The aim here is to find the biaxial strain in the (110) plane at which the volume per atom of ZnSe (zinc blende) reaches 22.018 Å³ within 0.030 Å³, using PBEsol calculations in VASP 6.6.1. Runs are available at -2.25, -1.5, -0.75 and 0 % and at no other settings, which means the setting in question can only be one of these.

The first run, at 0 %, gives 22.403 Å³.

It is known that stretching a crystal usually gives it more volume. With the current value too high, this pointed the search toward -1.5 %, and the run there gave 21.999 Å³.

That is close enough to 22.018 Å³ to fall within the tolerance, and no further runs were needed.

Between the runs, a value of exactly 22.018 Å³ would correspond to about -1.429 %.